We have 14 crystals that contain hafnium and want one whose minimum optical phonon frequency is 47 cm⁻¹, give or take 4 cm⁻¹. The minimum optical phonon frequency is calculated with SevenNet at the SevenNet-0+D3(BJ) level, one crystal at a time. Before we begin, it helps to look at the bulk modulus of each candidate, known from earlier calculations.

<table>
<tr><th>candidate</th><th>structure</th><th>bulk modulus (GPa)</th></tr>
<tr><td>Hf3Se2S4</td><td>Cm</td><td>43.29</td></tr>
<tr><td>HfTiN2Cl2</td><td>Pmm2</td><td>42.20</td></tr>
<tr><td>HfGeO4</td><td>Cmmm</td><td>215.01</td></tr>
<tr><td>HfTi2SiO8</td><td>Immm</td><td>219.71</td></tr>
<tr><td>ZrHfSn2S8</td><td>Pm</td><td>38.25</td></tr>
<tr><td>ZrHf2TiS8</td><td>P2/m</td><td>45.25</td></tr>
<tr><td>Zr2HfSiO8</td><td>C2/m</td><td>204.96</td></tr>
<tr><td>ZrHfI8</td><td>P2</td><td>12.09</td></tr>
<tr><td>Zr3Hf2O10</td><td>R-3m</td><td>235.14</td></tr>
<tr><td>Y4HfGe3O14</td><td>R-3m</td><td>190.30</td></tr>
<tr><td>Hf3TiS8</td><td>P2/m</td><td>45.40</td></tr>
<tr><td>HfGeO4</td><td>C2/m</td><td>145.67</td></tr>
<tr><td>HfSi2SnO8</td><td>I-4m2</td><td>209.63</td></tr>
<tr><td>Ba2HfPbO6</td><td>P4/mmm</td><td>130.68</td></tr>
</table>

Among crystals that contain hafnium, a higher bulk modulus has mostly gone with a higher minimum optical phonon frequency in earlier results, and this helps us decide what to try next. The search starts with HfSi2SnO8, for which we obtain 137 cm⁻¹. The result is above the target, so the next candidate should have a lower bulk modulus. We choose ZrHfSn2S8, with 38.25 GPa, and get 47 cm⁻¹. This is close enough, so this crystal is our answer after two runs.